# Searching crystals of space group R3 for a given estimated Vickers hardness

Among 10 crystals of space group R3, I looked for one with an estimated Vickers hardness of 44.66 GPa to within 0.60 GPa, running PET-OMat-S in UPET on one candidate after the other.

For each candidate, the formation energy from earlier calculations is as follows.

| candidate | formation energy (eV/atom) |
|---|---|
| Ge7C5 | 0.5392 |
| Ge3Sn3N8 | 0.1760 |
| Si3Ge3N8 | -0.5404 |
| In7As6P | -0.2325 |
| AlGa2As3 | -0.3767 |
| B6PN5 | -0.7770 |
| AlGa5N6 | -0.6751 |
| Si6Ge7Sn | 0.0379 |
| AlGa5Sb3P3 | -0.2023 |
| Al2Ga3InN6 | -0.7185 |

The choice follows a trend seen in earlier results for crystals of space group R3: those with a higher formation energy mostly have a lower estimated Vickers hardness.

1. Starting with AlGa5Sb3P3, the calculated estimated Vickers hardness is 4.47 GPa.
2. Since the value falls short, a candidate with a lower formation energy comes next. That is B6PN5 (-0.7770 eV/atom), which gives 44.53 GPa.

The value is acceptably close to 44.66 GPa, which makes this crystal the answer.